For BaPb2As2O8 (P1), the biaxial strain in the (010) plane is sought at which its band gap comes to 3.24 eV, within 0.01 eV, by means of PBEsol calculations performed with VASP. Calculations are available only at -2, -1, 0, +1 and +2 %, so the answer can be given only in terms of these settings.

Starting at 0 %, the first run returns 3.17 eV. With the value too low and only one point available, it is unclear which way the setting should move, so a further run is made at +1 %, where the result is 3.15 eV. The last step went the wrong way, so the next run is made on the other side, at -1 %, giving 3.20 eV. The last two runs, joined by a straight line, suggest that the target lies at about -2.6 %. The next run therefore uses -2 %, the nearest setting available, and gives 3.24 eV. No further calculation is required, as this result already lies within the tolerance.